## Screening crystals with the zinc-blende structure for longitudinal speed of sound

This entry seeks, among 12 crystals with the zinc-blende structure, one with a longitudinal speed of sound of 6.3 km/s, within 0.1 km/s. The longitudinal speed of sound is calculated for one candidate at a time with RPBE in SIESTA 5.4.2. Earlier calculations give the mean nearest-neighbour distance of each candidate, as listed below.

\begin{tabular}{lr}
\hline
candidate & mean nearest-neighbour distance (Å) \\
\hline
SnC & 2.2321 \\
CdSe & 2.7079 \\
ZnTe & 2.7070 \\
WC & 2.0445 \\
GaAs & 2.5373 \\
HfN & 2.1395 \\
MgTe & 2.8563 \\
CdTe & 2.9251 \\
SiC & 1.9089 \\
CdS & 2.6105 \\
ZrC & 2.2160 \\
HgTe & 2.8790 \\
\hline
\end{tabular}

Earlier results for crystals with the zinc-blende structure show that those with a larger mean nearest-neighbour distance mostly have a lower longitudinal speed of sound. This guides the choice among the candidates. A first calculation, for SnC, yields 5.8 km/s. The value is below the target. A candidate with a smaller mean nearest-neighbour distance, ZrC at 2.2160 Å, gives 6.3 km/s. The search ends here, since this crystal meets the target of 6.3 km/s.